## Finding a crystal with the wanted minimum direct gap among crystals of space group P3_121

Among 11 crystals of space group P3_121, I wanted one with a minimum direct gap of 5.296 eV, to within 0.300 eV. The minimum direct gap was calculated with GLLB-SC in GPAW 26.7.0 for one candidate at a time. All structures come from an earlier relaxation with PBEsol.

This table gives the mean atomic mass of each candidate, known before the search.

| candidate | mean atomic mass (u) |
|---|---|
| SrLi2SiO4 | 24.2 |
| HgSe | 139.8 |
| Al2O3 | 20.4 |
| GeO2 | 34.9 |
| SiO2 | 20.0 |
| SiSe2 | 62.0 |
| HgTe | 164.1 |
| ZnF2 | 34.5 |
| AlPO4 | 20.3 |
| BeF2 | 15.7 |
| HfO2 | 70.2 |

In earlier results for crystals of space group P3_121, the minimum direct gap is mostly smaller when the mean atomic mass is higher. This trend guides the choice.

The first candidate is SiO2, and its minimum direct gap comes out as 9.878 eV. Since the result is above the target, I picked HfO2, with a higher mean atomic mass of 70.2 u. Its result is 9.004 eV. That is too high, so next is a crystal with a higher mean atomic mass: HgSe, with 139.8 u. It gives 1.255 eV. After three runs, the search ends without a match. Going by the results so far and the rule I used to pick candidates, the crystal I am after should have a mean atomic mass between 70.2 u and 139.8 u, but none of the untried candidates falls in that range. The closest I got was HfO2, at 9.004 eV.